## Worked exercise: finding the biaxial strain in the (11-20) plane that gives BN (wurtzite) a chosen strain normal to the plane

Exercise: find the biaxial strain in the (11-20) plane for which the strain normal to the plane of BN (wurtzite) equals -0.17 % to within 0.03 %. We use vdW-DF-cx, as implemented in SIESTA 5.4.2. Only the settings -1.6, -0.8, +0.8 and +1.6 % are available for the calculations.

The first run is at -1.6 %. It gives 0.37 %. The value so far is too high. We know that a crystal that is stretched in a plane usually gets thinner across it. This tells us which side to search. The next setting is -0.8 %, and it gives 0.18 %. From the last two points, a straight line predicts the target at roughly +0.67 %. We choose +0.8 %, which is closest. The result is -0.16 %. This lies within the tolerance, so we are done.